At which thickness of a hydrogen-capped film with (11-20) faces does Si (P6_3/mmc) have an electron affinity of 3.236 eV? A deviation of up to 0.020 eV is accepted. The search uses PBE calculations run in ABINIT. The geometries come from a prior relaxation with LDA. Runs are possible only at the following settings: 5.7, 7.6, 9.5 and 11.4 Å.

The search starts at 9.5 Å. The result is 3.437 eV. The result lies above the target. The direction of change is not yet known. A second run follows at 5.7 Å. It gives 3.043 eV. The results at 5.7 Å and 9.5 Å enclose the target. So 7.6 Å, which lies between them, is tried next. It gives 3.239 eV. The target of 3.236 eV is met within the tolerance. The search stops here.